Target for AgBr (rock salt): band gap of 1.802 eV, tolerance 0.005 eV. The setting varied is pressure. Calculations use GFN1-xTB in tblite 0.8.0. Runs are possible only at 0, 1.5, 3 and 6 GPa.

Starting at 3 GPa: 1.756 eV. Result too low, direction unknown. At 6 GPa: 1.712 eV. Straight-line estimate: -0.1 GPa. Next run at 0 GPa, the nearest available, returns 1.802 eV. That meets the target of 1.802 eV within tolerance. Search closed after three runs.

For reference, the full sequence of runs is collected in the following table.

| pressure (GPa) | band gap (eV) |
|---|---|
| 3 | 1.756 |
| 6 | 1.712 |
| 0 | 1.802 |